The question is which biaxial strain in the (001) plane brings the mean nearest-neighbour distance of MgZn3O4 (Pmm2) to 1.991 Å within 0.001 Å. I calculate this with PBE in GPAW 26.7.0. Runs were possible only at -1.5, -0.75, 0, +0.75 and +1.5 %, so the answer is limited to these settings.

Starting at 0 %, I get 1.993 Å. The value so far is too high. Since stretching a crystal usually moves its atoms apart, I moved to -0.75 %, which gave 1.990 Å. This result is within the tolerance, which ends the search after two runs. An interpolation between runs puts exactly 1.991 Å at about -0.500 %.